The aim is to find which of 11 crystals of two elements has a volume per atom of 12.737 Å³, to within 0.300 Å³. The volume per atom is calculated with r2SCAN+SOC in the unnamed code, one candidate at a time. Each candidate is listed below together with its mean atomic mass, which is already known.

| candidate | structure | mean atomic mass (u) |
|---|---|---|
| SiB4 | R-3m | 14 |
| Si11Ge | P3m1 | 32 |
| TaSi2 | P6_222 | 79 |
| TaRh3 | Cu3Au type | 122 |
| YF3 | Fm-3m | 36 |
| Cu3Au | Cu3Au type | 97 |
| TaRu | Cmmm | 141 |
| NbN | WC type | 53 |
| Ag3Pt | I4/mmm | 130 |
| Cu3As | Cu3Au type | 66 |
| YRh2 | cubic Laves | 98 |

In earlier results for crystals of two elements, a larger volume per atom was mostly found where the mean atomic mass was higher. This relation, limited to crystals of two elements, is used to select candidates.

For YF3, the first candidate, the volume per atom comes out at 10.541 Å³. Too low, so the search moves to a higher mean atomic mass. Cu3As, at 66 u, yields 12.728 Å³. This is the crystal sought, as its value is close enough to 12.737 Å³.